We search 10 crystals of space group P4/mmm that contain platinum for a density of 12.1 g/cm³, within 0.5 g/cm³. Each candidate needs its own calculation. These use PET-OMAD-S in UPET 0.3.1.

For all candidates, the mean atomic mass is known in advance. It is listed below.

```
candidate   mean atomic mass (u)
PtGe3TeSe3                    97
Ti2PtW                       119
NiCu9Pt2                      85
InPt5P                       160
Pt8Bi2Te                     191
TaPtSi2                      108
PtIr                         194
Rb2PtCl4                      73
TaPt                         188
In2Pt8As                     170
```

Among crystals of space group P4/mmm that contain platinum, a higher mean atomic mass mostly goes with a higher density. This is known from earlier results. It guides the choice of candidates. The first candidate is Rb2PtCl4. Its density comes out as 3.8 g/cm³. This is too low. So we pick a crystal with a higher mean atomic mass: Ti2PtW, with 119 u. It gives 12.9 g/cm³. A straight line through the last two results puts the target at a mean atomic mass of about 115 u. Of the remaining candidates, TaPtSi2 comes nearest, with 108 u. It gives 12.5 g/cm³. The value agrees with 12.1 g/cm³ within the tolerance. So this crystal is the one we wanted.